## Worked example: the number of layers at which WSe2 (P6_3/mmc) reaches a given minimum direct gap

For WSe2 (P6_3/mmc) we seek the number of layers that brings its minimum direct gap to 1.598 eV, allowing a tolerance of 0.005 eV. The calculations are run with PBEsol in PySCF. The crystal structures had been relaxed beforehand with rev-vdW-DF2. We are restricted to the settings 1, 2, 3 and 5 layers, since runs are possible at these and at no others.

Starting at 3 layers, the result is 1.576 eV. Too low so far. To learn which way the value moves, we add a run at 1 layer, which yields 1.652 eV. Since the target falls between the values found at 1 layer and 3 layers, we try 2 layers, which sits between them, and obtain 1.600 eV. This is within the tolerance, so the search stops here.